### The biaxial strain in its plane at which Sb2Te2Se (single layer) reaches a target band gap

The aim here is to find the biaxial strain in its plane that gives Sb2Te2Se (single layer) a band gap of 0.57 eV within 0.01 eV. All calculations were done with WC in FLEUR. The crystal structures had been relaxed with PBE before these calculations. Only 0, +0.5, +1 and +2 % can be used as settings.

A first run at 0 % results in 0.74 eV. First run: an extreme setting, and the value is too high. There is nothing further out in that direction, so the search moves the other way. +0.5 % gives 0.70 eV.

A straight line through the last two runs reaches the target at about +2.12 %. The nearest available setting is +2 %, which gives 0.57 eV. The value is within the tolerance, so the search was complete after three runs.